Sn2Sb2Se5 (Cm): finding the share of Sb replaced by In that gives the wanted volume per atom

For Sn2Sb2Se5 (Cm), which share of Sb replaced by In gives a volume per atom of 27.177 Å³? A result within 0.070 Å³ counts. We find out with PBEsol in VASP 6.6.1. Pick from 0, 25, 50, 75 and 100 %. Those are the only settings we can run.

We start at 50 %. The result is 26.897 Å³. The result is too low. To see which way to go, we need a second run. At 0 % we get 27.397 Å³. A straight line through the last two runs reaches the target at about 22 %. The nearest available setting is 25 %. It gives 27.152 Å³. The search ends here, after three runs, since this result meets the target within the tolerance.